## Searching for a wanted formation energy across crystals that contain indium

Our goal is a crystal with a formation energy of −0.2568 eV/atom, within 0.0200 eV/atom, chosen from 8 crystals that contain indium. The calculations use SevenNet-l3i5 in SevenNet, and we run them for one candidate at a time.

Before we begin, it helps to look at the mean nearest-neighbour distance of each candidate. The values come from earlier calculations and are shown below.

```
candidate   structure  mean nearest-neighbour distance (Å)
InGeSbS4        I-4m2                                 2.63
Al3InAsN3          Pm                                 1.98
AlGa2InSe6         Cm                                 2.47
InAu2        P6_3/mmc                                 2.83
MgGaInO4          R3m                                 2.01
InAuO           P-42m                                 2.13
InCu3O2          R-3m                                 1.95
AlInSbP         P-4m2                                 2.58
```

Let us use what is already known about crystals that contain indium. For these crystals, earlier results show that a larger mean nearest-neighbour distance mostly comes with a higher formation energy, and this helps us decide which candidate to try.

Our first choice is InAu2, and the calculation gives −0.1254 eV/atom.

To bring the value down, a crystal with a smaller mean nearest-neighbour distance is needed. InGeSbS4, with a mean nearest-neighbour distance of 2.63 Å, gives −0.2525 eV/atom.

This falls within the tolerance, so the search is complete after two runs, and this crystal is our answer.